**Selecting among crystals of space group Cm by Debye temperature**

Which of 14 crystals of space group Cm has a Debye temperature of 111.9 K, within 20.0 K? The Debye temperature is calculated with PET-OMat-S in UPET 0.3.1, one candidate at a time. Known values of the mean atomic mass for all candidates are given below.

```
candidate      mean atomic mass (u)
Sc2Al3InN6                     30.8
Zr2Hf3C4N                      78.0
Ga3In2Sb3As2                   95.4
Zn4Be2Se3S3                    51.1
AlIn4SbAs5P                    84.5
CsGeBr2Cl                      80.2
ScAlIn2N4                      44.7
TaNbAsP                        94.9
Zn2CdHg3Te3S3                 110.3
Zn3HgTe2SeS                    95.4
NiCuRu2                        81.1
Ga3Sn                          82.0
Zr2Hf4C5N                      80.9
ZrHfTi3MoN6                    49.4
```

Earlier results for crystals of space group Cm show that those with a higher mean atomic mass mostly have a lower Debye temperature. This trend guided the choice of candidates.

1. First, Zn4Be2Se3S3 is calculated: 353.4 K.
2. With the value too high, the next candidate is CsGeBr2Cl, with a higher mean atomic mass (80.2 u). It yields 121.0 K.

The search ends with CsGeBr2Cl: its value of 121.0 K meets the target after two runs.